## Selection of a crystal with a chosen refractive index from crystals of space group Pnma

This search runs through 12 crystals of space group Pnma to find a refractive index of 1.4, allowing 0.1. Calculations with PBEsol in the unnamed plane-wave code are done for one crystal at a time. Earlier calculations provide the following band gap for the candidates.

```
candidate,band gap (eV)
PbBr2,3.053
BaI2,3.145
CsSnCl3,3.017
Bi2S3,1.214
Y3NbO7,3.065
ScTa3O9,2.720
YAlO3,5.654
NaMgF3,6.863
GeF2,3.732
BiBrO,2.642
YTa3O9,2.804
RbPbBr3,2.680
```

Among crystals of space group Pnma, a larger band gap has mostly gone with a lower refractive index in earlier results. The choice of candidates follows this.

1. The search starts with YAlO3, which gives 2.0.
2. The value lies above the target. Next comes NaMgF3, which has a larger band gap, namely 6.863 eV, and gives 1.4.

This crystal is the one sought, and the search ends.